The aim of this search is to find which of 8 films that contain scandium has a minimum direct gap of 2.6 eV, within 0.1 eV. The minimum direct gap is calculated with r2SCAN in the unnamed plane-wave code for one candidate at a time. The following table collects the mean nearest-neighbour distance of every candidate, taken from earlier calculations.

| candidate | crystal structure | film | mean nearest-neighbour distance (Å) |
|---|---|---|---|
| Sc2O3(11-20) | P-3m1 | 10.1 Å | 2.0221 |
| ScInO3(11-20) | R3c | 5.4 Å | 2.0306 |
| ScAlN2(110) | P4/mmm | 17.2 Å | 2.1018 |
| CuScO2(11-20) | R-3m | 6.4 Å | 1.8631 |
| ScInN2(110) | P4/mmm | 4.5 Å | 2.1933 |
| YSc3Al2In3N9(010) | – | 7 Å, Al at the surface | 2.1510 |
| ScAl2InO6(001) | P2_1/c | 10.3 Å | 1.8467 |
| ScPO4(100) | I-4 | 11.4 Å | 1.5924 |

Earlier results suggest a useful rule for films that contain scandium: where the mean nearest-neighbour distance is larger, the minimum direct gap is mostly smaller. The search followed this rule in choosing candidates.

For YSc3Al2In3N9(010), the first candidate, the minimum direct gap is 1.4 eV. With the result too low, CuScO2(11-20) is chosen next for its smaller mean nearest-neighbour distance of 1.8631 Å. It gives 2.6 eV. At 2.6 eV, CuScO2(11-20) falls within the tolerance, and it is taken as the answer. In all, two runs were needed.